Finding the pressure that gives SiPbTeC (R3m) a target volume per atom

We want to find the pressure at which SiPbTeC (R3m) has a volume per atom of 24.249 Å³, give or take 0.100 Å³. The runs use r2SCAN+rVV10 in VASP. Only the following settings are available for runs: 0, 1, 2 and 3 GPa.

Our first setting is 0 GPa, which gives 26.639 Å³. We know that pressure lowers the volume per atom. With the current value too high, the workflow steps to 2 GPa and obtains 24.873 Å³. A straight line through the last two runs reaches the target at about 2.7 GPa. The nearest available setting is 3 GPa, which gives 24.287 Å³. Since the value is within the tolerance, the workflow stops at this point.